Choice of biaxial strain in the (001) plane for a target median optical transition energy of ZnSnP2 (I-42d)

The median optical transition energy of ZnSnP2 (I-42d) should reach 3.76 eV, within 0.01 eV. The biaxial strain in the (001) plane needed for this is found by PBEsol calculations in VASP. Calculations are available only at -2, -1, 0, +1 and +2 %.

The run at 0 % comes first and gives 3.74 eV. This is too low, and one run does not show which way to go. A second run at +1 % gives 3.69 eV. The result moved away from the target, so the next run is at -1 %, on the other side, giving 3.79 eV. With the target of 3.76 eV falling between the results for the neighbouring settings -1 % and 0 %, and neither within tolerance, the search ends without a match. The best available setting is 0 %, giving 3.74 eV. The target would be reached at about -0.4 % on a straight line between the two.